The task is to identify, among 11 crystals that contain sulfur, one with a density of 6.42 g/cm³ within 0.10 g/cm³. Calculations with PET-OMat-S in UPET are carried out for one candidate at a time. The mean atomic mass of each candidate is already known and is listed in the following table.

| candidate | structure | mean atomic mass (u) |
|---|---|---|
| NaLi2S3 | Amm2 | 22.2 |
| Pb3Te2S | Cmcm | 151.5 |
| Sn3Se2S | I4/mmm | 91.0 |
| In2Cu2Te3S | C2 | 96.4 |
| Pd4SeS7 | R3 | 60.8 |
| Cu3AgAs4S4 | Pm | 60.5 |
| Mg3Zn2CdS6 | P3m1 | 42.4 |
| InTlS2 | R-3m | 95.8 |
| Ta3VS10 | P4mm | 65.3 |
| Zn5TeSe3S | Imm2 | 72.3 |
| CdCuS2 | R3m | 60.0 |

Earlier results for crystals that contain sulfur show that those with a higher mean atomic mass mostly have a higher density, and this guides the choice of candidates.

The first candidate is Cu3AgAs4S4, whose density comes out as 4.85 g/cm³. Since the value falls short of the target, the next candidate was chosen with a higher mean atomic mass. This is Sn3Se2S, at 91.0 u, and the result was 5.63 g/cm³. Because the result is too low, a candidate with a higher mean atomic mass followed, namely InTlS2 with 95.8 u. The calculated value is 6.40 g/cm³. This identifies the crystal sought, and no further candidates need to be examined.